**Finding the share of S replaced by Te that gives Zn4CdSe2S3 (R3m) a specified lattice parameter b**

For Zn4CdSe2S3 (R3m), the share of S replaced by Te is sought at which the lattice parameter b equals 3.925 Å within a tolerance of 0.010 Å. The calculations are done with LDA in GPAW 26.7.0. The settings for which runs can be made are limited to 0, 16.7, 50, 83.3 and 100 %. Values between or beyond these cannot be calculated.

A first run is made at 0 %. It gives 3.875 Å. The first run, at the extreme setting, gave a value that was too low, which leaves only one direction open. The run at 16.7 % comes next and yields 3.928 Å. This result is acceptable within the tolerance, which ends the search.